We search 9 crystals that contain molybdenum for one with a Fermi velocity of 6.76 ×10⁵ m/s to within 0.20 ×10⁵ m/s, running PBE+SOC calculations in GPAW 26.7.0 one candidate at a time. Before these calculations, all structures had been relaxed with PBEsol.

For every candidate, the mean atomic mass is already known and listed here.

| candidate | structure | mean atomic mass (u) |
|---|---|---|
| TiTaMo2 | Heusler | 105.18 |
| MoN | NiAs type | 54.98 |
| HfMoN2 | P-6m2 | 75.61 |
| TaNbMo2 | Heusler | 116.44 |
| TaWMo2 | Heusler | 139.17 |
| HfMoC2 | P4/mmm | 74.62 |
| RhMo | R-3m | 99.43 |
| MoSiC2 | R3m | 37.01 |
| NbMoAs2 | P-6m2 | 84.67 |

For crystals that contain molybdenum, earlier results suggest a simple guide: a higher mean atomic mass usually comes with a higher Fermi velocity.

1. The search begins with HfMoN2, which gives 2.72 ×10⁵ m/s.
2. The value falls short, so we look for a higher mean atomic mass. TaWMo2 has 139.17 u and gives 6.86 ×10⁵ m/s.

That meets the target of 6.76 ×10⁵ m/s, and this crystal is the one we were after.